**Cu5Ir (R-3m): reaching a set density by adjusting pressure**

For Cu5Ir (R-3m), I want to know at which pressure the density equals 10.401 g/cm³ to within 0.020 g/cm³. I run MACE 0.3.16 with MACE-MPA-0 at a series of settings to find out. For this question I am limited to the settings 0, 1.5, 3 and 6 GPa, and I cannot place runs between them.

At 3 GPa I get 10.622 g/cm³. The value so far was too high. Since pressure raises the density, I moved to 0 GPa, on the side this points to, and obtained 10.393 g/cm³. This is within the tolerance, so I stopped the search after two runs.